PBE calculations in SIESTA locate the strain along [110] under uniaxial stress that gives CaF2 (fluorite) a uniaxial stress of −1.396 GPa, within 0.100 GPa. The available runs cover -1.5, -0.75, +0.75 and +1.5 % and no settings in between.

We start at +1.5 % and obtain 1.306 GPa.

The current result is too high, and more stretching needs more tensile stress. The search therefore tries +0.75 % next and obtains 0.681 GPa.

The straight line through the two latest runs hits the target at about −1.74 %. We take −1.5 %, the nearest setting, and obtain −1.352 GPa.

That meets the target of −1.396 GPa within the tolerance, and the search stops.

All runs described so far appear in the table below in the order they were made.

```
strain (%),uniaxial stress (GPa)
1.5,1.306
0.75,0.681
-1.5,-1.352
```